# Matching a required surface energy of GaSb (I-4m2) through the thickness of a film with (100) faces

Using PET-OMAD-S in UPET, we searched for the thickness of a film with (100) faces at which the surface energy of GaSb (I-4m2) came to 0.384 J/m², within 0.001 J/m². We were able to run the calculations at 5.4, 10.9, 16.3 and 21.8 Å and at no other settings.

I started at 5.4 Å, which gave 0.271 J/m². The value from the first run was too low, and that run had been made at one end of the range of settings. This left only settings on one side, and of these 10.9 Å was run next, giving 0.359 J/m². The direction was right but the step was too small. A run further on, at 16.3 Å, gave 0.382 J/m². Moving in the same direction, the next run was made at 21.8 Å, further on than before. It gave 0.384 J/m². The result was within the tolerance, and the search ended here after four runs.